# Searching crystals of space group R3 for a target minimum direct gap

Which of 10 crystals of space group R3 has a minimum direct gap of 2.819 eV, within 0.100 eV? The minimum direct gap is calculated for one candidate at a time, with r2SCAN in VASP.

The formation energy of each candidate is known from earlier calculations. The table below lists them.

| candidate | formation energy (eV/atom) |
|---|---|
| Ti3Cu2P6TeO24 | -2.38 |
| GaIn5N6 | -0.20 |
| TaNbAg2O6 | -2.19 |
| Y2GaTlO6 | -2.61 |
| Li2SnTeO6 | -1.79 |
| Si5Ge7 | 0.03 |
| AlIn5N6 | -0.36 |
| BaSrScNbO6 | -3.46 |
| YAl2GaO6 | -3.10 |
| Li7BiO6 | -1.87 |

Earlier results for crystals of space group R3 show a trend. Those with a higher formation energy mostly have a smaller minimum direct gap. This guides the choice of the next candidate.

The search starts with YAl2GaO6, which gives 4.959 eV. The result is above the target. Li2SnTeO6 has a higher formation energy (-1.79 eV/atom) and is tried next. It gives 2.802 eV. This crystal fits. The search is complete after two runs.